Selection of crystals of four elements by band gap

Which of 14 crystals of four elements has a band gap of 2.3 eV, within 0.1 eV? The band gap is calculated for one candidate at a time with PBEsol in ABINIT. Earlier calculations give the following formation energies for the candidates.

| candidate | formation energy (eV/atom) |
|---|---|
| TiSnPb2O6 (R3m) | -1.90 |
| AlGa3B2N6 (Cm) | -0.75 |
| YScAlN3 (Imm2) | -1.59 |
| Sr2TiSnO6 (P4/mmm) | -2.75 |
| Mg2ZnCdTe4 (P3m1) | -0.59 |
| NaLiFe2F6 (Amm2) | -2.20 |
| SrZrAg2Sn2 (R3m) | -0.35 |
| YGa2InN4 (R3m) | -0.43 |
| Al2InSbN2 (I-4m2) | -0.23 |
| Al2Ga4P3N3 (Cm) | -0.47 |
| CsRbZrF6 (P3m1) | -3.47 |
| HfTiGe2O8 (Pm) | -2.43 |
| ZrHfTi2O8 (C222) | -3.32 |
| Ba2LiReO6 (Fm-3m) | -2.45 |

Among crystals of four elements, a higher formation energy has mostly gone with a smaller band gap in earlier results. The choice of candidates follows this rule.

1. Mg2ZnCdTe4 is taken first and gives 1.1 eV.
2. Since the value is too low, YScAlN3 follows, with its lower formation energy of -1.59 eV/atom. The result is 0.5 eV.
3. YScAlN3 moves the result away from the target, so more than formation energy matters. To raise the result, Sr2TiSnO6, with a lower formation energy of -2.75 eV/atom, is calculated next: 1.9 eV.
4. A straight line through the last two results puts the target at a formation energy of about -3.08 eV/atom. Of those left, ZrHfTi2O8 comes nearest (-3.32 eV/atom) and gives 2.3 eV.

This meets the target of 2.3 eV within the tolerance, so the crystal is the one looked for.